Question: at which strain along [0001] under uniaxial stress does the uniaxial stress of CuAuSn2 (P3m1) come to 2.88 GPa, within 0.30 GPa? I answer it with LDA calculations in VASP. I can only run the calculation at -2, -1, +1 and +2 %.

Starting point -2 %. Result: -3.59 GPa.

I need to correct a value that is too low. Given that more stretching needs more tensile stress, the setting to try is +1 %. It yields 1.55 GPa.

A straight line through the last two runs reaches the target at about +1.8 %. The nearest setting available is +2 %, which gives 2.96 GPa.

This is close enough to 2.88 GPa. The search ends after three runs.